### NbIrGe (Pnma): finding the biaxial strain in the (001) plane that gives a chosen density

Which biaxial strain in the (001) plane puts the density of NbIrGe (Pnma) at 12.517 g/cm³, within 0.020 g/cm³? Calculations with MACE-MPA-0 in MACE settle it. Runs are only available at -0.75, 0, +0.75 and +1.5 %.

Starting at 0 %: 12.611 g/cm³.

So far the result is too high. Because stretching a crystal usually lowers its density, the setting moves to +1.5 %, which gives 12.406 g/cm³.

The last two runs, joined by a straight line, put the target near +0.69 %. The closest available, +0.75 %, gives 12.508 g/cm³.

Close enough to 12.517 g/cm³, so that ends the search after three runs.